Target longitudinal speed of sound of Pd3PtSi4 (Cmc2_1): scan over share of Si replaced by Ge

The longitudinal speed of sound of Pd3PtSi4 (Cmc2_1) was to be brought to 5.2 km/s, within 0.1 km/s, by choice of the share of Si replaced by Ge. The runs used PET-OMat-S in UPET. Only the settings 0, 25, 50, 87.5 and 100 % were available for the runs.

The search began at 50 %, which gave 4.7 km/s. Too low so far. One run alone could not show the direction, and a second was made at 100 %, with 4.3 km/s.

Since the last step went the wrong way, 25 %, on the opposite side, was tried next. It gave 4.9 km/s. The direction was right but the step too short. The next run, at 0 %, gave 5.2 km/s. This was within the tolerance, and the search ended after four runs.